### Locating a required minimum direct gap among crystals of space group Cm

With PBE in Quantum ESPRESSO, 13 crystals of space group Cm are calculated one at a time until a minimum direct gap within 0.1 eV of 2.0 eV is found.

The candidates and their formation energy, as obtained in earlier calculations, are set out below.

```json
[
  {"candidate": "Al2GaP3", "formation energy (eV/atom)": -0.5596},
  {"candidate": "YAlO3", "formation energy (eV/atom)": -3.0824},
  {"candidate": "Na5Sb5P6H2", "formation energy (eV/atom)": -0.0758},
  {"candidate": "Mg2TeS", "formation energy (eV/atom)": -1.1060},
  {"candidate": "Al4Ga3As6P", "formation energy (eV/atom)": -0.4373},
  {"candidate": "Rb6AlInO6", "formation energy (eV/atom)": -1.5933},
  {"candidate": "Al2GaIn2N5", "formation energy (eV/atom)": -0.5618},
  {"candidate": "Sc2Al3GaN6", "formation energy (eV/atom)": -1.1471},
  {"candidate": "Ga3In3As2P4", "formation energy (eV/atom)": -0.2989},
  {"candidate": "ZnCdPb4O6", "formation energy (eV/atom)": -1.0266},
  {"candidate": "ZrHfGe2O8", "formation energy (eV/atom)": -2.4446},
  {"candidate": "Ga3As2P", "formation energy (eV/atom)": -0.3580},
  {"candidate": "LuAlO3", "formation energy (eV/atom)": -3.2425}
]
```

For crystals of space group Cm, previous results show that the minimum direct gap is mostly smaller where the formation energy is higher. The next candidate is chosen with this in mind.

Sc2Al3GaN6 is calculated first, giving a minimum direct gap of 1.5 eV.

Since the value lies below the target, Rb6AlInO6 is chosen for its lower formation energy of -1.5933 eV/atom. Its result is 1.9 eV.

The result matches the target of 2.0 eV, so this crystal is the one looked for, found after two runs.